SiO2 (P4_12_12): volume per atom against strain along [001] under uniaxial stress

We seek the strain along [001] under uniaxial stress at which SiO2 (P4_12_12) has a volume per atom of 15.097 Å³, to within 0.010 Å³. The volume per atom is calculated with PBE using VASP. Consider only -1.5, -1, -0.5 and 0 %, since runs at any other setting are not possible here.

The first run, at 0 %, gives 15.362 Å³.

The current result is too high. It is known that stretching a crystal usually gives it more volume. The search therefore moves to -1 %, which gives 15.184 Å³.

From the last two runs, a linear estimate gives -1.49 %. The run at the nearest setting, -1.5 %, yields 15.096 Å³.

This meets the target of 15.097 Å³ within the tolerance. The search ends after three runs.